At which biaxial strain in the (001) plane does the in-plane stress of NaCl (rock salt) reach −1.2 GPa, within 0.1 GPa? Calculations with r2SCAN in GPAW 26.7.0 can answer this. Runs were possible at a fixed set of settings only. These were -1.5, -0.75, +0.75 and +1.5 %.

At +1.5 %, the calculation gives 0.9 GPa. The current value is too high. Here the physics helps, since more stretching needs more tensile stress. The next setting is therefore −0.75 %. It gives −0.6 GPa.

A straight line through the last two runs hits the target at about −1.65 %. The nearest available setting is −1.5 %. It gives −1.2 GPa. The value is within the tolerance. No further runs are needed.